**Step by step: reaching a chosen strain normal to the plane in Si5GeSnC5 (P3m1) by changing the biaxial strain in the (0001) plane**

We want to find the biaxial strain in the (0001) plane at which Si5GeSnC5 (P3m1) has a strain normal to the plane of -0.160 %, allowing 0.030 % either way. Each run is a calculation with rev-vdW-DF2 in VASP 6.6.1. Runs are available at -2.4, -1.2, +1.2 and +2.4 % and at no other settings.

Starting at -2.4 %, the calculation returns 0.330 %. Our current value is too high. Because a crystal that is stretched in a plane usually gets thinner across it, the next run uses +1.2 %, and the result is -0.174 %. That result is close enough to -0.160 %, and we can stop.